**Finding the biaxial strain in the (0001) plane that sets the effective electron mass of WMoSe3S (P3m1)**

For WMoSe3S (P3m1), the biaxial strain in the (0001) plane is changed until the effective electron mass is 0.661 mₑ, within 0.009 mₑ. All runs are done with GFN1-xTB in tblite. Only the values -2.25, -1.5, -0.75 and 0 % can be sampled in the calculations.

A first run at 0 % yields 0.844 mₑ. Run one used the outermost setting, and the value came out too high. The remaining settings are all on one side. The search moved to -1.5 %. This run gave 0.713 mₑ. A straight line through the last two runs reaches the target at about -2.10 %. The nearest available setting is -2.25 %, which gives 0.659 mₑ. This meets the target of 0.661 mₑ within the tolerance. The search ends.